A search was made for the number of layers that brought the electron affinity of GaSe (P6_3mc) to 3.793 eV, within 0.020 eV, using calculations with PBE+D3(BJ) in GPAW. No settings other than 1, 2, 3 and 4 layers could be used for the runs.

The search began at 2 layers, where the result was 3.985 eV.
This was higher than the target. A single result did not show in which direction to move, so the calculation was repeated at 3 layers, which gave 4.053 eV.
As the last step led away from the target, the next calculation was carried out at 1 layer, yielding 3.801 eV.
This met the target of 3.793 eV within the tolerance, and no further runs were made.